**Finding the strain along [001] under uniaxial stress that gives HfWO5 (Pm) a wanted minimum direct gap**

For HfWO5 (Pm), the minimum direct gap is to be brought to 1.278 eV, within 0.007 eV, by choosing the strain along [001] under uniaxial stress. Calculations with r2SCAN in the unnamed plane-wave code at different settings settle the question. Calculations are available only at -1.2, 0, +1.2 and +2.4 %, so the answer has to be chosen from among these settings.

We begin at +1.2 % and obtain 1.293 eV. The value is above the target, but one run alone does not show the direction, so we try 0 % next and obtain 1.324 eV.

The last step went the wrong way, so the next run is at +2.4 %, on the other side. It gives 1.258 eV. The target of 1.278 eV lies between the results for +1.2 % and +2.4 %, which are neighbouring settings, yet neither result is within the tolerance. The closer of the two is +1.2 %, with 1.293 eV, and a straight line between the two results reaches the target at about +1.7 %.